For MgMn6Ga3As3 (P-6m2) we are looking for the share of Ga replaced by Al that gives a density of 5.806 g/cm³, with a tolerance of 0.060 g/cm³. The calculations use PBE in VASP 6.6.1. The settings we can run are 0, 33.3, 66.7 and 100 %, and those are the only ones available to us.

First we try 0 %. The result is 6.942 g/cm³. Starting at the edge of the available settings gave a value above what we want. Nothing lies past that edge, so the search can only continue inward, with 66.7 %. That run gives 6.213 g/cm³.

Closer, but not there yet. Going further, to 100 %, gives 5.838 g/cm³. This result is close enough to the target of 5.806 g/cm³, which ends the search.